We search 10 antimony-doped crystals for one with a change in volume per atom of 1.2 %, within 0.1 %, and calculate the change in volume per atom with PBEsol in VASP for one candidate at a time.

The following table collects the distance to the site's neighbours of the candidates from earlier calculations.

```
candidate   crystal structure                      defect  mean distance to neighbours (Å)
SiO2                   P6_322  Sb-doped, cell of 36 atoms                           1.9800
ZrTi2Pb3O9               P4mm  Sb-doped, cell of 30 atoms                           2.1939
Ru                        hcp  Sb-doped, cell of 36 atoms                           2.7353
Nb2VCN2                 P-6m2  Sb-doped, cell of 24 atoms                           2.2784
ZrNi4Sn                 F-43m  Sb-doped, cell of 24 atoms                           2.8784
Zn2CdTeS2                P3m1  Sb-doped, cell of 36 atoms                           2.6239
Si3Ge3N8                   C2  Sb-doped, cell of 28 atoms                           2.0872
NbO                     Pm-3m  Sb-doped, cell of 24 atoms                           2.2521
Hf2Sn2TeS7                 Cm  Sb-doped, cell of 24 atoms                           2.6102
CdS                  wurtzite  Sb-doped, cell of 36 atoms                           2.7270
```

The search relies on earlier results for antimony-doped crystals, in which a larger distance to the site's neighbours mostly comes with a smaller change in volume per atom. The search begins with Sb-doped Nb2VCN2. Its change in volume per atom is 4.1 %. The result is too high, so we move to a crystal with a larger distance to the site's neighbours: Sb-doped ZrNi4Sn, with 2.8784 Å. It gives 0.2 %. By linear estimate from the last two results, the target lies near a distance to the site's neighbours of 2.7246 Å. The closest remaining candidate, Sb-doped CdS at 2.7270 Å, gives 1.8 %. The linear estimate through the last two points is a distance to the site's neighbours of 2.7838 Å. The nearest candidate still open is Sb-doped Ru, with 2.7353 Å. The result is 1.3 %. With this result the crystal matches 1.2 %, and the search stops after four runs.